### A screen of crystals of two elements by cohesive energy

Out of 11 crystals of two elements, which one has a cohesive energy of 5.2 eV/atom (within 0.1 eV/atom)? To find out, we calculated the cohesive energy for the candidates one after the other, using AFQMC in the unnamed code with VASP 6.6.1.

From earlier calculations we already know the mean nearest-neighbour distance for every candidate. These values are shown here:

| candidate | mean nearest-neighbour distance (Å) |
|---|---|
| ZnTe (zinc blende) | 2.637 |
| PbF2 (fluorite) | 2.552 |
| MgO (zinc blende) | 1.980 |
| CdTe (zinc blende) | 2.815 |
| SrF2 (fluorite) | 2.506 |
| PbTe (zinc blende) | 3.128 |
| CdF2 (fluorite) | 2.328 |
| Be2C (antifluorite) | 1.874 |
| MgSe (zinc blende) | 2.567 |
| ZnSe (zinc blende) | 2.451 |
| GaSb (zinc blende) | 2.633 |

Earlier results for crystals of two elements show that those with a larger mean nearest-neighbour distance mostly have a lower cohesive energy. We used this to guide which candidate to try.

We started with MgO, which gives 5.0 eV/atom. Since this is too low, the next candidate should have a smaller mean nearest-neighbour distance. We chose Be2C (1.874 Å) and got 5.2 eV/atom. This crystal fits the target of 5.2 eV/atom, and the search ends after two runs.